Here is a search problem. Which of these 11 films that contain sulfur has a surface energy of 0.430 J/m² to within 0.020 J/m²? We answer it with VASP 6.6.1 at the r2SCAN level, one candidate after another. We start from the mean nearest-neighbour distance of the candidates, which earlier calculations provide:

| candidate | crystal structure | film | mean nearest-neighbour distance (Å) |
|---|---|---|---|
| NiS(11-20) | NiAs type | 5.1 Å | 2.2302 |
| CsGaS2(001) | C2/c | 5.5 Å | 2.5115 |
| CuAsS(010) | Pnma | 5.6 Å | 2.1928 |
| CdHgTeS(11-20) | P3m1 | 4.4 Å | 2.5382 |
| Cd3Se2S(100) | Imm2 | 4.3 Å | 2.5115 |
| TlNi2S2(101) | I4/mmm | 10.7 Å | 2.3410 |
| MgS(001) | rock salt | 12.9 Å | 2.5558 |
| Zn3SO2(110) | Cmc2_1 | 15.3 Å | 2.0153 |
| NaS(11-20) | P6_3/mmc | 11.2 Å | 2.4622 |
| Ni3S2(0001) | R32 | 9.3 Å | 2.2087 |
| KInS2(11-20) | R-3m | 5.8 Å | 2.6626 |

For films that contain sulfur, earlier results show the mean nearest-neighbour distance and the surface energy mostly moving in opposite directions, so a larger mean nearest-neighbour distance suggests a lower surface energy. That guides our choice.

We start with Zn3SO2(110), which gives 0.717 J/m².

Too high a result points to a larger mean nearest-neighbour distance, and Ni3S2(0001), at 2.2087 Å, is calculated next, yielding 1.450 J/m².

So Ni3S2(0001) did not behave as the rule of thumb predicts. The mean nearest-neighbour distance does not tell the whole story, but we continue the search. Since the result exceeds the target, the next candidate has a larger mean nearest-neighbour distance. This is KInS2(11-20) (2.6626 Å), which gives 0.436 J/m².

This crystal fits the target, and the search is done.